Using SevenNet 0.13.0 with SevenNet-l3i5, we search for the biaxial strain in the (001) plane at which AlAgSe2 (I-42d) reaches an in-plane stress of −0.5 GPa, within 0.1 GPa. Calculations are available only at the following settings: -1, -0.5, +0.5 and +1 %.

We start at −0.5 % and obtain −0.2 GPa.
The value so far is too high. Since more stretching needs more tensile stress, the next setting should lie on the side this indicates, so we try −1 %. It gives −0.5 GPa.
The result lies within the tolerance, so no further runs are needed.